Which of the 12 films that contain carbon has an ionisation energy of 5.6 eV, give or take 0.1 eV? I checked one candidate at a time with HSE06@PBE calculations in GPAW 26.7.0. These calculations start from structures that had already been relaxed with r2SCAN. The table below collects the band gap of the candidates from earlier calculations.

```
candidate        crystal structure              film  band gap (eV)
Al4CO4(110)                 Cmc2_1             9.6 Å           0.99
BaMgC2O6(11-20)               R-3m             5.0 Å           5.76
NaCNO(11-20)                   R3m             5.2 Å           5.69
Si2GeC5(010)                    Cm             6.0 Å           1.15
CsCSN(100)                    Pnma             8.2 Å           5.04
BaCSNCl(010)                P2_1/m             7.0 Å           4.93
SiC(10-10)                  P6_3mc  10.7 Å, H-capped           3.58
LaCO(010)                     C2/m             4.0 Å           5.03
Na2PdC2(11-20)               P-3m1             4.5 Å           2.02
Ag2CO3(001)                 P2_1/m            14.8 Å           2.13
K2PtC2(11-20)                P-3m1            12.7 Å           1.14
LiHC2O2(010)                   P-1             9.4 Å           4.50
```

For films that contain carbon, previous results suggest that the band gap and the ionisation energy mostly rise together. Candidates with a larger band gap should therefore have a higher ionisation energy, and I chose on that basis.

1. The first candidate was NaCNO(11-20), and its ionisation energy came out as 7.0 eV.
2. With the result too high, SiC(10-10) came next because of its smaller band gap (3.58 eV). It gave 5.6 eV.

So the answer is SiC(10-10), at 5.6 eV. It took two runs.